At which pressure does the density of MgZnPI (P3m1) reach 3.935 g/cm³, within 0.040 g/cm³? Calculations with PBE in GPAW 26.7.0 are used to find out. No setting other than 0, 2, 4 and 8 GPa is available for a run.

Run one is made at 0 GPa and gives 3.492 g/cm³. So far the result is too low. It is known that pressure raises the density. The search therefore moves to 4 GPa, which gives 3.941 g/cm³. With the target at 3.935 g/cm³, the result falls within the tolerance. The search therefore stops. An interpolation between the runs places the exact value of 3.935 g/cm³ near 3.95 GPa.